### A beginner's guide to choosing among crystals with the hcp structure by minimum optical phonon frequency

Which of 12 crystals with the hcp structure has a minimum optical phonon frequency of 57.48 cm⁻¹, within 5.00 cm⁻¹? We calculate the minimum optical phonon frequency with r2SCAN in the unnamed plane-wave code, one candidate at a time. The table below lists the mean nearest-neighbour distance of each candidate, taken from earlier calculations.

```
candidate  mean nearest-neighbour distance (Å)
Ir                                        2.71
In                                        3.31
Pd                                        2.74
Rh                                        2.68
Cu                                        2.53
Ti                                        2.87
Sn                                        3.34
Pb                                        3.51
Au                                        2.91
Ni                                        2.44
Sc                                        3.23
Mg                                        3.15
```

When we look at earlier results for crystals with the hcp structure, a larger mean nearest-neighbour distance tends to go with a lower minimum optical phonon frequency. That gives us a sensible way to choose. First up is Au, for which we obtain 38.06 cm⁻¹. To bring the value up toward the target, we try Pd, with a smaller mean nearest-neighbour distance of 2.74 Å. The result is 59.02 cm⁻¹. We are now close enough to the target of 57.48 cm⁻¹, and this crystal is the one we wanted.